# Searching crystals that contain copper for the desired longitudinal speed of sound

This section follows a search through 12 crystals that contain copper for a longitudinal speed of sound of 3.5 km/s, with a tolerance of 0.1 km/s, where each candidate was calculated in turn with PET-OMat-S in UPET 0.3.1.

Known values of the mean atomic mass for all candidates are collected in the following table.

```
candidate    structure  mean atomic mass (u)
Al2CuAsSe2       I-4m2                    58
NiCu2Ru             Cm                    72
AlNiCu2           Cmmm                    53
CuAg5Sn2          Pmm2                   105
Fe2CoCu           P2/m                    59
V3Cu             Pm-3n                    54
NiCu2Pt             Cm                    95
In6CoCu2Ag3       P2/m                   100
CoNi2Cu4Ir          Pm                    78
Cu2AuAsS4        P-42m                    66
ZnCuAgSnSe4         P1                    84
Ni3Cu3Si2         Pmm2                    53
```

Among crystals that contain copper, a higher mean atomic mass has mostly gone along with a lower longitudinal speed of sound in earlier results, which served as a guide in this search.

The search begins with Al2CuAsSe2, which gives a longitudinal speed of sound of 5.0 km/s.

Since the result lies above the target, the next candidate has a higher mean atomic mass. It is NiCu2Pt, at 95 u, and it gives 4.6 km/s.

To bring the value down, the search moves to a higher mean atomic mass and takes CuAg5Sn2 (105 u), which gives 3.1 km/s.

The two most recent results, joined by a straight line, point to a mean atomic mass near 102 u, and In6CoCu2Ag3, with 100 u the closest of those left, gives 3.5 km/s.

This crystal meets the target within the tolerance and ends the search.